# Determination of the pressure at which Ru (hcp) attains a prescribed density

Calculations with PET-OMAD-S, performed with UPET, are used to establish at which pressure the density of Ru (hcp) comes to 12.72 g/cm³ within 0.01 g/cm³. The settings open to calculation are restricted to 0, 1.5, 3 and 4.5 GPa.

The first run, at 0 GPa, gives 12.61 g/cm³. Because the current result is too low and pressure raises the density, the search proceeds to 1.5 GPa. The value found there is 12.67 g/cm³. If the last two runs are joined by a straight line, the target is reached at about 2.8 GPa. The nearest setting that can be used is 3 GPa, where the value is 12.72 g/cm³. This value lies within the tolerance of the target, so the search is concluded after three runs.

A summary of every run described so far is provided below, with the runs listed in the order in which they were made.

```
pressure (GPa)  density (g/cm³)
0                         12.61
1.5                       12.67
3                         12.72
```